**Finding the strain along [001] under uniaxial stress that gives Sr2ZrTiO6 (Fm-3m) a chosen volume per atom**

This record follows a search for the strain along [001] under uniaxial stress that brings the volume per atom of Sr2ZrTiO6 (Fm-3m) to 13.046 Å³, within 0.010 Å³. All runs used r2SCAN in VASP 6.6.1. Results can be looked up for the settings -3, -2, -1 and 0 %, but not for any intermediate setting.

A first calculation at −3 % yields 12.859 Å³. At this point the result is too low. It is known that stretching a crystal usually gives it more volume. The search therefore continues with −1 %, and the value becomes 13.006 Å³.

A linear estimate from the last two runs puts the target near −0.5 %. We use the closest available setting, 0 %, and get 13.081 Å³. The target of 13.046 Å³ lies between the results for −1 % and 0 %, two neighbouring settings, and neither comes close enough. The best available is 0 % at 13.081 Å³. Interpolating linearly between them puts the target at roughly −0.5 %.

For reference, all of these runs are collected in the following table, in the order they were carried out.

| strain (%) | volume per atom (Å³) |
|---|---|
| −3 | 12.859 |
| −1 | 13.006 |
| 0 | 13.081 |